## Pressure and the maximum zone-centre phonon frequency without LO shift of CaS (rock salt)

Problem: determine the pressure that gives CaS (rock salt) a maximum zone-centre phonon frequency without LO shift of 248 cm⁻¹ ± 2 cm⁻¹. Method: PET-OMAD-S, as run in UPET. The setting can take only the values 0, 1, 2, 3 and 4 GPa, and each run uses one of these.

The first run, at 3 GPa, gives 253 cm⁻¹. With the value above the target and no trend yet known, the next run is at 2 GPa. It yields 245 cm⁻¹. Thus no setting qualifies. The target of 248 cm⁻¹ is bracketed by 2 GPa and 3 GPa, adjacent in the list of settings, and both fall outside the tolerance. Closest: 2 GPa, with 245 cm⁻¹. Linear interpolation between the two results: about 2.4 GPa.